This search uses SCAN in VASP to find the pressure at which Ti (hcp) reaches a lattice parameter a of 2.878 Å within 0.005 Å. Only a fixed set of settings is available for the runs, namely 0, 5, 10 and 15 GPa.

Our first calculation is at 0 GPa. The result is 2.926 Å. The result so far is too high. Since pressure usually shortens the lattice parameters, the next setting should lie on the side that corrects this, so we ran 10 GPa, which gave 2.850 Å. Assuming the result changes linearly through the last two runs, the target lies at about 6.3 GPa. Using the nearest possible setting, 5 GPa, we obtain 2.881 Å. The value is within the tolerance, which completes the search after three runs.